The question addressed is at which strain along [11-20] under uniaxial stress the volume per atom of Al3GaO6 (R-3) reaches 9.106 Å³, within 0.009 Å³. This is answered by PBE calculations in VASP. The choice of setting is confined to -1, 0, +1 and +2 %, as runs cannot be performed anywhere else.

A first run was made at +1 %, giving 9.132 Å³. The result so far is too high. Given that stretching a crystal usually gives it more volume, the appropriate next setting is 0 %, and the value obtained with it is 9.087 Å³. The search is concluded without a suitable setting being found. The target, 9.106 Å³, falls between the results for 0 % and +1 %, but both lie outside the tolerance. The best result is 9.087 Å³, obtained with 0 %, and the target would be reached at about +0.4 % by linear interpolation.